Screening crystals that contain silicon for a target minimum direct gap

You want to know which of 11 crystals that contain silicon comes to a minimum direct gap of 2.9 eV, give or take 0.2 eV. I work through them one at a time with HSE06 in VASP. These values use structures that I first relax with PBE. I start from the known mean atomic mass of the candidates, listed here.

| candidate | mean atomic mass (u) |
|---|---|
| YInSi2O7 (C2) | 33.81 |
| Si5Ge6Sn (P3m1) | 57.91 |
| ZrSiO4 (I4_1/amd) | 30.55 |
| Mg2ZrSiO6 (R3) | 26.39 |
| TiSiO4 (Pmma) | 23.32 |
| SiPbB12 (P4/mmm) | 26.07 |
| SiO2 (I4_1/amd) | 20.03 |
| ZrHfSi2O8 (I-4m2) | 37.82 |
| Hf3Si3N8 (R-3m) | 52.27 |
| HfPtSi (half-Heusler) | 133.89 |
| SiGe2 (Pmn2_1) | 57.78 |

For crystals that contain silicon, earlier results show the minimum direct gap mostly falling as the mean atomic mass rises. I use this to pick the next candidate.

First comes TiSiO4. Its minimum direct gap is 4.9 eV. The value is too high. Next is Hf3Si3N8, with a higher mean atomic mass of 52.27 u, and it gives 3.0 eV. This lies within the tolerance, so the search ends with this crystal after two runs.